Question: which biaxial strain in the (100) plane brings the density of Ni3Pd (Cmmm) to 9.878 g/cm³, within 0.020 g/cm³? Method: MACE-MPA-0 in MACE 0.3.16. No setting other than -3.6, -2.4, -1.2 and 0 % is open for a run.

At 0 %, the first result is 9.628 g/cm³.

So far the result is too low. Since stretching a crystal usually lowers its density, the search moves to -2.4 %. The value there is 9.887 g/cm³.

The search ends here, after two runs. The result is within the tolerance.